We have been working through 8 crystals of space group P3m1 that contain nitrogen to find one with a longitudinal speed of sound of 7.64 km/s, within 0.10 km/s, by calculating the longitudinal speed of sound of each candidate in turn with MACE-MPA-0 in MACE.

The following table lists the candidates together with their mean atomic mass, known in advance.

| candidate | mean atomic mass (u) |
|---|---|
| TaCrWN3 | 76.5 |
| WMoN2 | 77.0 |
| ZrNbCrN3 | 46.4 |
| YAlAsN | 51.2 |
| HgSiPN | 68.4 |
| Ga3AsPN | 54.8 |
| Al3PN2 | 23.3 |
| Nb3CrMoN5 | 49.7 |

Within crystals of space group P3m1 that contain nitrogen, earlier results show the mean atomic mass and the longitudinal speed of sound moving in opposite directions for the most part, with a higher mean atomic mass mostly meaning a lower longitudinal speed of sound, and this informed the order of the search. We began with Ga3AsPN and obtained a longitudinal speed of sound of 5.06 km/s. That was lower than wanted, so the search continued with Al3PN2, which has a lower mean atomic mass at 23.3 u. Its result was 8.93 km/s. This is too high, so we turned next to a crystal with a higher mean atomic mass, namely ZrNbCrN3, whose mean atomic mass is 46.4 u. It gave 7.33 km/s. Taken together, the results so far and the rule that guided the search place the wanted crystal at a mean atomic mass between 23.3 u and 46.4 u, yet none of the untried candidates falls in that range, so the search ends here without a match. The closest result was that of ZrNbCrN3, at 7.33 km/s.